## Finding the pressure that gives AlIn2AsP2 (P3m1) the wanted density

Our question is this: which pressure brings the density of AlIn2AsP2 (P3m1) to 4.46 g/cm³, to within 0.01 g/cm³? To find out, we run calculations with PBE+D4 in CP2K. One practical point before we go on: calculations can be done only at 0, 0.5, 1 and 2 GPa.

The calculation at 2 GPa comes first and gives 4.52 g/cm³.

The value so far is too high. Since pressure raises the density, the next run uses 1 GPa, and it gives 4.46 g/cm³.

This result is within the tolerance, and we are done after two runs.